**A crystal of the required volume per atom among crystals that contain zinc**

The target was a volume per atom of 23.1 Å³, with a tolerance of 0.7 Å³, and the candidates were 14 crystals that contain zinc. Each run used MACE-MPA-0+D3(BJ) in MACE and covered a single candidate. The table below listed the candidates with their mean atomic mass, which was known before the search began.

```
candidate	structure	mean atomic mass (u)
ZnGeO3	Amm2	37.20
ZnCdCl4	C2/m	53.27
Mg3Zn2CdSe6	P3m1	65.83
ZnHg4Te5	I-4m2	150.57
La2ZrZnO6	Fm-3m	53.04
Zn2AsI	P3m1	83.15
HfZnAl2O6	P-3m1	39.38
ZnGa6SiN8	Pm	38.99
ZnSe3C	R-3c	62.86
MgZnO2	Cm	30.42
Mg5ZnHg2Te4S4	P1	76.67
ZnCdTeSe	R3m	96.09
MgZnSiO4	I2_12_12_1	25.97
Na2ZnSnSe3S	Cm	62.38
```

Among crystals that contain zinc, earlier results showed that the volume per atom was mostly larger where the mean atomic mass was higher. The search followed this trend. A first run was made for La2ZrZnO6, giving 13.3 Å³. The value lay below the target, so the search moved to a higher mean atomic mass. For ZnCdTeSe, with 96.09 u, the calculation gave 28.7 Å³. Treating the last two results as lying on a straight line suggested a mean atomic mass of about 80.44 u, so Zn2AsI, with 83.15 u, was calculated next, yielding 27.7 Å³. Since the last result was too high, a candidate with a lower mean atomic mass was taken. For Mg3Zn2CdSe6 (65.83 u), 25.4 Å³ was obtained. A straight line through the last two results put the target at a mean atomic mass of about 48.51 u. Of the remaining candidates, ZnCdCl4 came nearest, at 53.27 u, and gave 23.0 Å³. The result was within the tolerance of the target, which identified this crystal as the one sought.